# Selecting among crystals that contain iodine by band gap

Goal: a band gap of 3.89 eV, within 0.20 eV, among 11 crystals that contain iodine. Candidates are calculated singly with LDA (VWN) in FLEUR. Before these calculations, all structures were relaxed with a different method, PBE.

The table below lists the mean atomic mass of every candidate, known beforehand.

<table>
<tr><th>candidate</th><th>structure</th><th>mean atomic mass (u)</th></tr>
<tr><td>KAgIBr</td><td>R3m</td><td>88</td></tr>
<tr><td>SrMgI4</td><td>R-3m</td><td>103</td></tr>
<tr><td>Cs2InAuI6</td><td>P4/mmm</td><td>134</td></tr>
<tr><td>BaSrI2F2</td><td>Imma</td><td>86</td></tr>
<tr><td>Cs2InAgI6</td><td>Fm-3m</td><td>125</td></tr>
<tr><td>CsI</td><td>CsCl type</td><td>130</td></tr>
<tr><td>RbGeI3</td><td>cubic perovskite</td><td>108</td></tr>
<tr><td>Rb2InAuI6</td><td>P4/mmm</td><td>124</td></tr>
<tr><td>BaIF</td><td>P4/nmm</td><td>94</td></tr>
<tr><td>CsGeI2Br</td><td>Pmmm</td><td>108</td></tr>
<tr><td>Li3AuI4</td><td>I4/mmm</td><td>91</td></tr>
</table>

The choice of candidate rests on a trend from earlier results for crystals that contain iodine. Those with a higher mean atomic mass mostly show a smaller band gap. The calculation for Li3AuI4, the first candidate, gives 0.00 eV. Below the target: the next choice is BaSrI2F2, with a lower mean atomic mass of 86 u, giving 3.92 eV. The match is within the tolerance, so the search over crystals is complete.